We ask at which biaxial strain in the (100) plane the volume per atom of Hg2SeS (P-4m2) reaches 27.23 Å³, within 0.05 Å³, and answer with rSCAN calculations in VASP. Runs are available at -3.6, -2.4, -1.2 and 0 % and at no other setting.

A first calculation at -1.2 % gives 27.57 Å³. It is known that stretching a crystal usually gives it more volume. As the present result is too high, the search continues with -3.6 % and finds 26.92 Å³. From the last two runs, a linear estimate puts the target at about -2.5 %. The run at -2.4 %, the nearest available setting, returns 27.25 Å³. This falls inside the tolerance, and no further run is needed.